We have 8 crystals of space group R-3m that contain copper, and we want to find one with a maximum atomic spin moment of 3.2 μB, within 0.1 μB. The maximum atomic spin moment is calculated with PBEsol in FLEUR MaX-R8.1, one candidate at a time.

The following table gives one value per candidate: its density of states near the Fermi level, as found in earlier calculations.

| candidate | DOS within 0.2 eV of the Fermi level (states/eV per atom) |
|---|---|
| Co2Cu3 | 0.9 |
| In2FeCu4W | 0.8 |
| CrIn2FeCu4 | 0.5 |
| CoCuW4 | 1.1 |
| Ti4FeCuIr2 | 0.8 |
| In2FeCu4Mo | 0.9 |
| Co3Cu4 | 0.9 |
| CoNi2Cu2 | 1.0 |

Among crystals of space group R-3m that contain copper, a higher density of states near the Fermi level mostly goes together with a smaller maximum atomic spin moment, as earlier results show. This gives us a useful hint for choosing the next candidate.

First we take CoNi2Cu2, for which the maximum atomic spin moment is 1.7 μB.

Too low. So the next pick has a lower density of states near the Fermi level. In2FeCu4W, with 0.8 states/eV per atom, gives 2.8 μB.

Since the value is too low, a crystal with a lower density of states near the Fermi level is chosen next. This is CrIn2FeCu4, with 0.5 states/eV per atom, and it gives 3.2 μB.

This falls within the tolerance, so the search is complete after three runs, and this crystal is our answer.